Screening bismuth-doped crystals for a target maximum gap near the Fermi level

The maximum gap near the Fermi level is to be calculated, candidate by candidate, for 9 bismuth-doped crystals until one matches 2.48 eV within 0.10 eV. All runs use HSE06 in the unnamed code. The candidates and their distance to the site's neighbours, as obtained in earlier calculations, are:

```json
[
  {"candidate": "SbS2", "crystal structure": "–", "defect": "Bi-doped, sheet, cell of 30 atoms", "mean distance to neighbours (Å)": 2.926},
  {"candidate": "SiS2", "crystal structure": "I-42d", "defect": "Bi-doped, cell of 48 atoms", "mean distance to neighbours (Å)": 2.575},
  {"candidate": "SrSc2O4", "crystal structure": "Cmcm", "defect": "Bi-doped, cell of 42 atoms", "mean distance to neighbours (Å)": 2.333},
  {"candidate": "Ga2TeSe2", "crystal structure": "I4_1md", "defect": "Bi-doped, cell of 30 atoms", "mean distance to neighbours (Å)": 2.715},
  {"candidate": "Ga4CdSb4Se", "crystal structure": "R3m", "defect": "Bi-doped, cell of 40 atoms", "mean distance to neighbours (Å)": 2.767},
  {"candidate": "SiO2", "crystal structure": "I-42d", "defect": "Bi-doped, cell of 48 atoms", "mean distance to neighbours (Å)": 2.079},
  {"candidate": "Sn3Pb3Se5S", "crystal structure": "P3m1", "defect": "Bi-doped, cell of 48 atoms", "mean distance to neighbours (Å)": 2.929},
  {"candidate": "In4CuAg3Te8", "crystal structure": "P-4", "defect": "Bi-doped, cell of 32 atoms", "mean distance to neighbours (Å)": 2.832},
  {"candidate": "PbTiO3", "crystal structure": "P2_1/m", "defect": "Bi-doped, cell of 30 atoms", "mean distance to neighbours (Å)": 2.472}
]
```

Prior data on bismuth-doped crystals link a larger distance to the site's neighbours with a smaller maximum gap near the Fermi level in most cases. This relation directs the search. First, Bi-doped In4CuAg3Te8 is calculated, yielding 0.54 eV. The result falls short of the target. We turn to Bi-doped SrSc2O4, whose distance to the site's neighbours is smaller at 2.333 Å, and obtain 3.39 eV. A straight line through the last two results puts the target at a distance to the site's neighbours of about 2.492 Å. Of the remaining candidates, Bi-doped PbTiO3 comes nearest (2.472 Å) and gives 2.32 eV. Outcome of the search: no match. The guiding rule and the data so far call for a distance to the site's neighbours between 2.333 Å and 2.472 Å. No untried candidate lies in this window. Across three runs, the closest value, 2.32 eV, was obtained for Bi-doped PbTiO3.